Calculations with PBE+D3(BJ) in GPAW are used to find the thickness of a hydrogen-capped film with (110) faces that brings the ionisation energy of C (diamond) to 3.51 eV, within 0.03 eV. Structural relaxation preceded these calculations and used PBEsol. Calculations are available only at the following settings: 3.8, 5, 6.3 and 7.5 Å.

The run at 6.3 Å comes first and gives 3.32 eV. A second run is needed to find the direction, since the value is too low. At 5 Å it gives 3.51 eV. The value falls inside the tolerance around the target, 3.51 eV, and the search ends.